Here we want to know what biaxial strain in the (100) plane brings the band gap of SiGeN2O (Cm) to 5.539 eV, within a tolerance of 0.010 eV. Each step is a calculation with HSE06 using PySCF 2.15.1. One detail to keep in mind is that the crystal structures were relaxed with PBEsol before these calculations were made. In this tutorial, the only settings we can run are -2.25, -1.5, -0.75 and 0 %.

At -1.5 %, the first run comes out at 5.472 eV. The value is too low. To learn which way to move, we need a second point, so we run at 0 % and get 5.302 eV. Using a straight line through the two latest results, the estimate is about -2.09 %. The closest setting we can use is -2.25 %, and it yields 5.541 eV. This result is close enough to the target of 5.539 eV, and the search stops here after three runs.